## Tuning the biaxial strain in the (0001) plane to reach a chosen minimum direct gap in SiC (P6_3mc)

Which biaxial strain in the (0001) plane brings the minimum direct gap of SiC (P6_3mc) to 3.120 eV? We accept anything within 0.010 eV. To find out, we run PBEsol in VASP. There are runs at -3.6, -2.4, -1.2 and 0 %. Those are the only settings we can use.

The first run is at -3.6 %. It gives 3.033 eV. At the extreme setting used first, the computed value is too low. The remaining settings lie on a single side, and -2.4 % is taken next. It gives 3.122 eV. This is close enough to 3.120 eV. We are done, after two runs. If we interpolate between the runs, we get about -2.43 % for exactly 3.120 eV.